Here the goal is a minimum direct gap of 3.545 eV, to within 0.090 eV, and the candidates are 12 crystals of space group P3m1. Using PBEsol in VASP, we calculate them one at a time. Earlier calculations already give the volume per atom of each candidate, as listed below.

```
candidate   volume per atom (Å³)
Be7HgTe2S6                 17.31
ZrHfTiO6                   10.18
MgZn7O8                    11.86
Ge2SnTe2Se                 26.27
YAl2GaN4                   12.35
Al3GaB2N6                   9.13
Mg4GeSnO8                  11.54
CaGaSnH                    19.57
Sc3In4BN8                  13.92
Zn5PbTe5Se                 29.25
Cd8SeS7                    25.22
Cd5HgTe6                   34.31
```

Previous results give us a rule of thumb for crystals of space group P3m1. When their volume per atom is larger, their minimum direct gap is mostly smaller, and this guides the choice.

1. The first candidate is Mg4GeSnO8, with a minimum direct gap of 2.633 eV.
2. The value lies below the target. A crystal with a smaller volume per atom should help, so Al3GaB2N6 (9.13 Å³) is next, giving 3.539 eV.

That matches the target of 3.545 eV, so this crystal is the one the search was after.